Selecting from films with (11-20) faces by surface energy

Which of the 11 films with (11-20) faces reaches a surface energy of 0.869 J/m², within 0.050 J/m², follows from calculations with PBEsol in VASP, run for one candidate at a time.

The following table gives the mean nearest-neighbour distance of each candidate from earlier calculations.

| candidate | crystal structure | film | mean nearest-neighbour distance (Å) |
|---|---|---|---|
| Pb5Te2Se2S(11-20) | R3m | 8.8 Å | 2.86 |
| CdAs2O6(11-20) | P-31m | 4.9 Å | 1.80 |
| Zn4HgTe5(11-20) | R3m | 6.5 Å | 2.61 |
| MgZnCdO3(11-20) | P3m1 | 4.6 Å | 1.93 |
| Si2GeSnC2(11-20) | P3m1 | 7.0 Å | 1.97 |
| GaInN2(11-20) | R-3m | 9.4 Å | 2.03 |
| Al5As2P3(11-20) | R3m | 7.9 Å | 2.37 |
| Ga2AsP(11-20) | R3m | 5.9 Å | 2.37 |
| NbVN2(11-20) | P3m1 | 9.2 Å | 1.88 |
| Bi4Te2Se(11-20) | R-3m | 11.0 Å | 2.95 |
| AlGaSbAs(11-20) | R3m | 10.5 Å | 2.50 |

For films with (11-20) faces, earlier results link a larger mean nearest-neighbour distance to a lower surface energy in most cases. The choice of the next candidate follows this trend.

The search starts with MgZnCdO3(11-20), whose surface energy comes out at 1.449 J/m². Too high. A candidate with a larger mean nearest-neighbour distance follows, namely Al5As2P3(11-20) at 2.37 Å, and yields 0.884 J/m². With this match, the search concludes after two runs.